Target: a uniaxial stress of -0.9 GPa ± 0.1 GPa for ScTaTe2Se2 (P3m1), by adjusting the strain along [11-20] under uniaxial stress. Calculations: PBE+D3(BJ), GPAW 26.7.0. Runs are only possible at the settings -2, -1, +1 and +2 %.

Starting at +1 %, the result is 0.6 GPa. So far the result is too high. It is known that more stretching needs more tensile stress, so -1 % is the next setting to try. It gives -0.8 GPa. The result lies within the tolerance, and the search ends after two runs.